The question is at which biaxial strain in the (0001) plane the density of Ga3As2P (P3m1) reaches 4.829 g/cm³, within 0.008 g/cm³, and PET-MAD-S 1.6 calculations in UPET 0.3.1 are used to find it. Only 0, +0.5, +1 and +1.5 % are available as settings for the runs.

A first calculation at 0 % comes out at 4.923 g/cm³.

The value so far is too high, and since stretching a crystal usually lowers its density, the next setting to try is +1 %, which gives 4.847 g/cm³.

Continuing in the same direction to +1.5 %, since the previous step did not go far enough, gives 4.809 g/cm³.

Since +1 % and +1.5 % are neighbours and their results fall on either side of 4.829 g/cm³, there is no setting left between them to try. Neither is within the tolerance, so the best we can report is +1 % with 4.847 g/cm³, along with a linear estimate of about +1.24 % for where the target would be reached.